Aim: among 8 crystals that contain scandium, find one with a degree of spin polarisation near the Fermi level of 27 %, within 2 %. Candidates are calculated one by one with r2SCAN in the unnamed plane-wave code.

Each candidate's mean nearest-neighbour distance, taken from earlier calculations:

```
candidate,mean nearest-neighbour distance (Å)
Sc2V2SiGe (P4mm),2.6200
Sc2AlCo (P4/mmm),2.7925
Sc2InCo (P4/mmm),2.8460
Sc2Zn4FeGe2 (I4/mmm),2.5990
ScTiO3 (R-3c),2.0148
Sc2GaCo (P4/mmm),2.7858
Sc6Cr2CN (Fm-3m),2.4385
ScRuBi2O6 (P4/mmm),2.1364
```

Earlier results for crystals that contain scandium show that a larger mean nearest-neighbour distance mostly goes with a lower degree of spin polarisation near the Fermi level, which guides the choice. The search starts with Sc2AlCo, which gives 12 %. Since the result falls short of the target, the next candidate is chosen with a smaller mean nearest-neighbour distance. This is Sc2V2SiGe, with a mean nearest-neighbour distance of 2.6200 Å, and its calculation yields 27 %. With this result the search has found its crystal, after two runs.